At which biaxial strain in the (001) plane does the density of Ca2ZnN2 (I4/mmm) reach 3.66 g/cm³, within 0.01 g/cm³? Calculations with PET-MAD-S 1.6 in UPET 0.3.1 answer this. Calculations can be done for -0.8, 0, +0.8 and +1.6 % and for no other setting.

A run at 0 % comes first. It gives 3.62 g/cm³.

The current value is too low. The next setting follows from physics, because stretching a crystal usually lowers its density. We choose -0.8 %. It yields 3.66 g/cm³.

This falls within the tolerance of the target value, 3.66 g/cm³. The search ends after two runs.